At what strain along [0001] under uniaxial stress does the mean nearest-neighbour distance of Co4Rh (R-3m) reach 2.4623 Å, to within 0.0007 Å? We answer this with calculations using PBEsol in VASP. We are restricted to the settings 0, +0.5, +1 and +1.5 %, and no other runs can be performed.

A first calculation at 0 % yields 2.4474 Å. So far the value is too low. Since stretching a crystal usually moves its atoms apart, the next setting should lie on the side that corrects this, and we therefore try +0.5 %, which gives 2.4523 Å. From a linear estimate through the last two runs, the target should lie near +1.52 %. The closest setting on offer is +1.5 %, which gives 2.4622 Å. The result lies within the tolerance, and the search for 2.4623 Å is complete after three runs.